Here the goal is a mean nearest-neighbour distance of 2.3460 Å for Si (diamond), within 0.0030 Å, and the setting to vary is biaxial strain in the (110) plane. All runs use SCC-DFTB in DFTB+. The available runs are at -1.6, -0.8, 0, +0.8 and +1.6 %, and computing at any other setting was not possible.

At +1.6 %, the first calculation comes out at 2.3747 Å. So far the result is too high, and stretching a crystal usually moves its atoms apart. That points to 0 %, and running it gave 2.3641 Å. Continuing in the same direction to -0.8 % gives 2.3511 Å. That moved the right way but not far enough, so the next run is at -1.6 %, further on. It gives 2.3385 Å. In the end no available setting works. The target, 2.3460 Å, lies between the results of the neighbouring settings -1.6 % and -0.8 %, and both fall outside the tolerance. -0.8 % is closest, at 2.3511 Å, and a straight-line estimate between the two puts the target near -1.12 %.